Volume per atom as a criterion for choosing among crystals of three elements

For 12 crystals of three elements, the volume per atom is not yet known. The crystal that reaches 31.967 Å³, within 0.900 Å³, is located by calculating the candidates successively with r2SCAN+D3(BJ) in VASP 6.6.1.

The mean atomic mass is already known for each candidate and is listed below:

```json
[
  {"candidate": "ZrMo2O8", "structure": "C2/m", "mean atomic mass (u)": 37.37},
  {"candidate": "ZnSnN2", "structure": "Pna2_1", "mean atomic mass (u)": 53.03},
  {"candidate": "ZrHfS4", "structure": "C2/m", "mean atomic mass (u)": 66.33},
  {"candidate": "AlB3P4", "structure": "C2/m", "mean atomic mass (u)": 22.91},
  {"candidate": "TiSnS4", "structure": "P-6m2", "mean atomic mass (u)": 49.14},
  {"candidate": "Ga3In5Te8", "structure": "P3m1", "mean atomic mass (u)": 112.75},
  {"candidate": "CsK3H4", "structure": "Pm-3m", "mean atomic mass (u)": 31.78},
  {"candidate": "CsRb2I3", "structure": "P-3m1", "mean atomic mass (u)": 114.09},
  {"candidate": "Zr3Se2S4", "structure": "P-1", "mean atomic mass (u)": 62.21},
  {"candidate": "SbTeI", "structure": "P2_1/c", "mean atomic mass (u)": 125.42},
  {"candidate": "AuSbF4", "structure": "Cmmm", "mean atomic mass (u)": 65.79},
  {"candidate": "Sb2TeSe2", "structure": "C2/m", "mean atomic mass (u)": 105.81}
]
```

The choice follows a trend seen in earlier results for crystals of three elements, in which a higher mean atomic mass mostly goes with a larger volume per atom. Starting with ZrMo2O8, one obtains a volume per atom of 14.511 Å³. The value lies below the target. The search therefore turns to Sb2TeSe2, whose mean atomic mass of 105.81 u is higher, and obtains 29.068 Å³. Drawing a straight line through the last two points, one expects the target at a mean atomic mass of roughly 119.44 u. CsRb2I3, with 114.09 u, lies nearest to this and yields 44.118 Å³. A straight line through the last two results places the target at a mean atomic mass of about 107.40 u. Of the remaining candidates, Ga3In5Te8 comes nearest (112.75 u), and it gives 33.785 Å³. The search is concluded with a negative result. According to the results so far and the rule applied, the mean atomic mass of the sought crystal ought to lie in the interval from 105.81 u to 112.75 u. Every untried candidate lies outside it. The closest value recorded is 33.785 Å³, for Ga3In5Te8.